The task is to find, among 11 crystals that contain silicon, one with a band gap of 2.595 eV within 0.200 eV. Each candidate is calculated in turn with PBEsol+D3(BJ) in Quantum ESPRESSO 7.5. The crystal structures were relaxed beforehand with another method, PBEsol.

Known in advance is the mean atomic mass of every candidate:

```
candidate,mean atomic mass (u)
SiO2 (P6_222),20
SiO2 (P3_121),20
Si3GeO8 (Pmmm),24
Si3N4 (P6_3/m),20
Mg3ZnSiGeO8 (P3m1),26
Mg4SiGe2SnO12 (P1),29
SiO2 (fluorite),20
SiGeO4 (P2_1/c),27
SiO2 (I4_1/amd),20
MgSiSb2 (Pna2_1),74
Ge2SiN4 (I-42d),33
```

To choose the next candidate, use the trend seen earlier for crystals that contain silicon: those with a higher mean atomic mass mostly have a smaller band gap.

For MgSiSb2, the first candidate, the calculation gives 0.704 eV. The result lies below the target, so Ge2SiN4, whose mean atomic mass is lower at 33 u, is tried. It gives 2.602 eV. Match found. The search is complete after two runs.